**Tuning the density of states near the Fermi level of Rh3Si2 (P-3m1) by thickness of a film with (0001) faces**

The question for this entry: at which thickness of a film with (0001) faces does the density of states near the Fermi level of Rh3Si2 (P-3m1) reach 0.45 states/eV per atom, within 0.01 states/eV per atom? We answer it with revPBE calculations in SIESTA. The atomic positions and cell shapes used here were obtained earlier with PBEsol. Only 5, 10.1, 15.1 and 20.2 Å are available as settings for a run.

Starting point: 5 Å, which gives 0.55 states/eV per atom. The first run sat at one end of the available range and came out too high, so only settings on one side remain. The next run uses 15.1 Å and gives 0.45 states/eV per atom. The result lies within the tolerance, and we stop the search at this point.